At which biaxial strain in the (001) plane does the mean nearest-neighbour distance of Ba2HfTiO6 (Amm2) reach 2.150 Å, within 0.001 Å? This is determined here through PW91 calculations in SIESTA. The runs were restricted to -2, -1, 0, +1 and +2 %, and no other settings can be evaluated.

The run at +1 % returns 2.147 Å. At this stage the result is too low. It is known that stretching a crystal usually moves its atoms apart. The search therefore moves to +2 %, where the value is 2.150 Å. The search is complete after two runs: +2 % gives 2.150 Å, meeting the target.